For Se (P3_221), the biaxial strain in the (0001) plane is varied until the volume per atom is within 0.1 Å³ of 25.0 Å³. The runs use PBE+D3(BJ) in Quantum ESPRESSO. Only the following settings can be computed: -1.6, -0.8, 0, +0.8 and +1.6 %.

A first run at 0 % yields 24.4 Å³. So far the result is too low. It is known that stretching a crystal usually gives it more volume. This points to +1.6 % as the next setting, and it gives 25.0 Å³. The result lies close enough to the target of 25.0 Å³, so no further run is needed.